# A wanted band gap among crystals of space group I-4

The search covers 17 crystals of space group I-4. Goal: a band gap of 1.4 eV, within 0.1 eV. Each candidate is run separately with HSE06 in the unnamed plane-wave code. For each candidate, earlier calculations have already given the mean nearest-neighbour distance:

| candidate | mean nearest-neighbour distance (Å) |
|---|---|
| Ag2AsPN4 | 1.8466 |
| HfZnCu2Se4 | 2.4699 |
| LiAgB2Te4 | 2.4027 |
| AlCu2BS4 | 2.0744 |
| CdCuAgSiTe4 | 2.6155 |
| InCu2BS4 | 2.1078 |
| SrCaTiPtO6 | 2.0538 |
| LaYV2O8 | 1.8284 |
| CdCuAgSiS4 | 2.2688 |
| Al2AgAuS4 | 2.3336 |
| Lu2VBiO8 | 1.9206 |
| MnCuAgSiTe4 | 2.6049 |
| BeAg2SnS4 | 2.2686 |
| CuAgHgSiTe4 | 2.6157 |
| Zn2GaPN4 | 1.7857 |
| ZnAlGaSiAs4 | 2.4019 |
| AlGaS5 | 2.3000 |

In earlier results on crystals of space group I-4, mean nearest-neighbour distances and band gaps mostly move in opposite directions: a larger mean nearest-neighbour distance, a smaller band gap. That guides the choice. To begin, LiAgB2Te4 was calculated. It gives 2.1 eV. Too high. A crystal with a larger mean nearest-neighbour distance comes next: MnCuAgSiTe4, at 2.6049 Å. It gives 1.3 eV. The search ends here, after two runs. This crystal is the one sought.